# Finding the biaxial strain in the (010) plane that gives GaIn4P5 (Cm) a chosen mean nearest-neighbour distance

This search uses LDA in VASP to find the biaxial strain in the (010) plane at which GaIn4P5 (Cm) reaches a mean nearest-neighbour distance of 2.4354 Å within 0.0030 Å. The calculations can only be run at the following settings: -3, -1.5, 0, +1.5 and +3 %.

To start, we try 0 %, which gives 2.4509 Å. The result so far is too high. Since stretching a crystal usually moves its atoms apart, the next setting should lie on the side that corrects this, so we ran −1.5 %, which gave 2.4337 Å. The value is within the tolerance, which completes the search after two runs.